At which pressure does the volume per atom of AlNi (CsCl type) reach 11.629 Å³, to within 0.040 Å³? Calculations with MACE-MPA-0 in MACE answer the question. The available runs cover 0, 3, 6, 9 and 12 GPa and nothing in between.

We start at 0 GPa and obtain 12.002 Å³. So far the result is too high, and pressure lowers the volume per atom. That points the search toward 6 GPa, where the value becomes 11.620 Å³. This lies close enough to the target to end the search. Between the runs, interpolation puts the exact value of 11.629 Å³ at about 5.86 GPa.